The question is which of 11 crystals that contain yttrium reaches a maximum zone-centre phonon frequency without LO shift of 658.5 cm⁻¹ within 8.0 cm⁻¹. Calculations with SevenNet-l3i5+D3(BJ) in SevenNet 0.13.0 address one candidate at a time. Earlier calculations give the following values of volume per atom for the candidates.

| candidate | volume per atom (Å³) |
|---|---|
| LuYO3 (R-3c) | 13.8 |
| LaYSc2O6 (R32) | 12.9 |
| YScAl2O6 (I-42m) | 9.7 |
| YGaO3 (R32) | 12.2 |
| Li2YBiS4 (C2/m) | 20.0 |
| YNbO4 (P-4m2) | 11.5 |
| Y2GaInN4 (P-42m) | 15.7 |
| YSc2AlO6 (R32) | 11.9 |
| Y2TeO2 (I4/mmm) | 18.9 |
| YSc4N5 (C2/m) | 11.9 |
| YAlN2 (P-6m2) | 13.9 |

For crystals that contain yttrium, earlier results indicate that maximum zone-centre phonon frequencies without LO shift mostly fall as volumes per atom rise. Candidates are chosen accordingly.

Starting with Y2GaInN4, the calculation gives 606.8 cm⁻¹. That is too low. Next comes a crystal with a smaller volume per atom: LuYO3, at 13.8 Å³. It gives 658.5 cm⁻¹. This meets the target. Result: LuYO3, 658.5 cm⁻¹, after two runs.